Setting the density of states near the Fermi level of HfN (rock salt) by share of N replaced by C

At what share of N replaced by C does the density of states near the Fermi level of HfN (rock salt) reach 0.15 states/eV per atom, within 0.01 states/eV per atom? Calculations with LDA in VASP 6.6.1 answer this. The available settings are 0, 25, 50, 75 and 100 %. No others can be computed.

The first run, at 50 %, gives 0.22 states/eV per atom. The value is too high. One run cannot tell the direction. We try 0 % next and get 0.30 states/eV per atom. A straight line through the last two results points to 94 %. The nearest setting we can use is 100 %. It gives 0.15 states/eV per atom. The target is met at 100 %, with 0.15 states/eV per atom. That took three runs in total.